The target was a minimum optical phonon frequency of 131 cm⁻¹, within 1 cm⁻¹, for SrZrN2 (R-3m), to be reached by choosing the biaxial strain in the (0001) plane. The calculations were done with LDA in VASP. Only -2.4, -1.6, -0.8 and 0 % were available as settings for the runs.

At −1.6 %, the first result was 127 cm⁻¹. The result lay below the target, and a second point was needed to find the direction. At −0.8 % the value was 121 cm⁻¹. A linear estimate from the last two runs put the target at about −2.13 %, so the next run was at −2.4 %, the closest setting available. It gave 131 cm⁻¹. This met the target: at −2.4 % the value was 131 cm⁻¹, after three runs in all.